For MnCo4Ni3 (P-4m2), the question is which biaxial strain in the (100) plane brings the volume per atom to 10.916 Å³, within 0.030 Å³. This is answered by calculations with PET-OMat-S in UPET 0.3.1. Runs are limited to -3, -1.5, 0, +1.5 and +3 %, and no intermediate settings are available.

Starting at 0 %, we obtain 11.069 Å³. So far the value is too high. It is known that stretching a crystal usually gives it more volume. The search therefore moves to -3 %, which gives 10.737 Å³. A linear estimate from the last two results places the target near -1.4 %. We therefore run at -1.5 %, the closest available setting, and obtain 10.915 Å³. The deviation from the target is now within the tolerance. In all, three runs were made.